We calculate the electron affinity of KF (rock salt) with PBEsol in GPAW at several values of the thickness of a film with (110) faces until it equals 0.816 eV within 0.001 eV. Runs are possible only at 3.8, 9.4, 15 and 20.6 Å.

Start at 15 Å, which gives 0.818 eV. This is too high. To find the direction, a second run at 3.8 Å gives 0.907 eV. The last step led away from the target. The other side, at 20.6 Å, gives 0.816 eV. The target of 0.816 eV is met within the tolerance, and the search stops here.